We calculate the minimum direct gap of 15 crystals that contain sulfur one after another, with LDA (VWN) in FLEUR, until one lands within 0.040 eV of 0.863 eV. These calculations use structures relaxed earlier with rVV10.

The mean atomic mass of every candidate is already known:

```json
[
  {"candidate": "Ge2SeS", "structure": "Pmc2_1", "mean atomic mass (u)": 64},
  {"candidate": "SnS2", "structure": "R-3m", "mean atomic mass (u)": 61},
  {"candidate": "PbAs2Te2S2", "structure": "R-3m", "mean atomic mass (u)": 97},
  {"candidate": "Sc2Ge2S5", "structure": "P-3m1", "mean atomic mass (u)": 44},
  {"candidate": "Sc2Ge2Se2S3", "structure": "P3m1", "mean atomic mass (u)": 54},
  {"candidate": "Pb2SeS", "structure": "P4/nmm", "mean atomic mass (u)": 131},
  {"candidate": "Mo2SeS3", "structure": "P3m1", "mean atomic mass (u)": 61},
  {"candidate": "Hf3TiS8", "structure": "P-3m1", "mean atomic mass (u)": 70},
  {"candidate": "Sn4TeSeS2", "structure": "Pm", "mean atomic mass (u)": 93},
  {"candidate": "GeSnS2", "structure": "Pmn2_1", "mean atomic mass (u)": 64},
  {"candidate": "WMoSe3S", "structure": "P3m1", "mean atomic mass (u)": 91},
  {"candidate": "GeBiSb3S7", "structure": "P3m1", "mean atomic mass (u)": 73},
  {"candidate": "WS2", "structure": "P6_3/mmc", "mean atomic mass (u)": 83},
  {"candidate": "PbBi2Te2S2", "structure": "R-3m", "mean atomic mass (u)": 135},
  {"candidate": "InGeSb3S7", "structure": "P3m1", "mean atomic mass (u)": 65}
]
```

For crystals that contain sulfur, earlier results link a higher mean atomic mass to a smaller minimum direct gap in most cases. The search uses this to pick candidates.

The candidate Mo2SeS3 goes first and gives 1.149 eV. The value is too high. Next comes WS2, with a higher mean atomic mass of 83 u, and it gives 1.655 eV. The result for WS2 breaks the expected trend and moves away from the target, so more than the mean atomic mass counts. Since the value is too high, we choose Pb2SeS, whose mean atomic mass is higher at 131 u. Its result is 0.343 eV. Since the value is too low, we choose PbAs2Te2S2, whose mean atomic mass is lower at 97 u. Its result is 0.316 eV. Against the rule of thumb, PbAs2Te2S2 lands further from the target. The mean atomic mass is clearly not the only factor. Since the value is too low, we choose WMoSe3S, whose mean atomic mass is lower at 91 u. Its result is 0.837 eV. This is the crystal sought. The search takes five runs in all.